Among 12 crystals that contain tin, one with an effective hole mass of 1.1 mₑ within 0.1 mₑ is sought. Candidates are calculated one after another using LDA in VASP 6.6.1. Each candidate's band gap has been determined in earlier calculations. The values are as follows.

```
candidate           band gap (eV)
MgZnSn2O6 (R3)              2.068
SnSiO3 (Amm2)               0.849
Sn3Se2S4 (P3m1)             0.704
MgCdSn2O6 (R3)              1.833
BaSrTiSnO6 (Pmmm)           2.818
PtSnS4 (P2/m)               0.549
MgSnO3 (R-3)                2.890
CaHf2SnO6 (Amm2)            3.234
Na2SnBiAsS6 (P3)            0.830
SnTeO4 (Cmmm)               0.643
BaSnS2 (P2_1/c)             1.603
HfSnPb2O6 (P4/mmm)          2.447
```

The choice of candidates rests on a trend seen in earlier results for crystals that contain tin, where a larger band gap mostly comes with a larger effective hole mass.

The first candidate is CaHf2SnO6, with an effective hole mass of 1.5 mₑ.

Since the result is too high, HfSnPb2O6 is chosen next for its smaller band gap (2.447 eV). Its calculation yields 0.5 mₑ.

Joining the two latest results by a straight line gives a band gap of roughly 2.919 eV for the target. Among those left, MgSnO3 (2.890 eV) is nearest, and its result is 1.8 mₑ.

A straight line through the last two results places the target at a band gap of about 2.651 eV. Of the remaining candidates, BaSrTiSnO6 comes closest (2.818 eV) and gives 1.0 mₑ.

This crystal is therefore the one sought, and the search ends.